The question was what biaxial strain in the (100) plane brings the volume per atom of Ba2ZrTiO6 (P4/mmm) to 13.31 Å³, give or take 0.02 Å³. I searched for the answer with PBEsol in Quantum ESPRESSO. Of all the settings, only -2.4, -1.6, -0.8 and 0 % are open to me for runs.

The first calculation was at 0 %. It came out at 13.60 Å³. The last result was too high, and since stretching a crystal usually gives it more volume, -0.8 % was the sensible next setting. That run gave 13.46 Å³.

A straight line through the last two runs reaches the target at about -1.66 %. The nearest setting I could use was -1.6 %, and it gave 13.31 Å³. Close enough to the target, so I stopped here.

Below are all the runs I just described, in the order I made them.

| strain (%) | volume per atom (Å³) |
|---|---|
| 0 | 13.60 |
| -0.8 | 13.46 |
| -1.6 | 13.31 |